## Matching a wanted density within crystals that contain tin

Here 11 crystals that contain tin are checked one at a time for a density of 6.335 g/cm³, to within 0.080 g/cm³, using PBE in VASP 6.6.1.

Already known for all candidates is the mean atomic mass, listed below.

\begin{tabular}{lrr}
\hline
candidate & structure & mean atomic mass (u) \\
\hline
SnO3 & P6/mmm & 41.68 \\
Sn3PbO4 & P4mm & 78.42 \\
SnTe & Pmmm & 123.16 \\
Mg2SnO4 & Imma & 33.05 \\
RuSn3 & Fm-3m & 114.30 \\
SnAs2Se & P1 & 86.88 \\
SiSn2 & fluorite & 88.50 \\
SnP2 & R-3m & 60.22 \\
Si3SnSe4 & Pm-3m & 64.86 \\
Sn2TeO2 & P6/mmm & 79.40 \\
MgSn2N2 & P4mm & 57.95 \\
\hline
\end{tabular}

In earlier results for crystals that contain tin, the density was mostly higher where the mean atomic mass was higher. This helps decide which candidate to try.

We start with MgSn2N2 and get 5.097 g/cm³.

The last result sits below the target. Next comes SiSn2, with its higher mean atomic mass of 88.50 u, and it gives 5.465 g/cm³.

Since the result is too low, we turn to RuSn3, which has a higher mean atomic mass (114.30 u). It gives 8.694 g/cm³.

The search stops here without a match. Going by the results so far and the rule behind the search, the crystal we want should have a mean atomic mass between 88.50 u and 114.30 u, but none of the untried candidates falls in that range. The closest result was for SiSn2, at 5.465 g/cm³.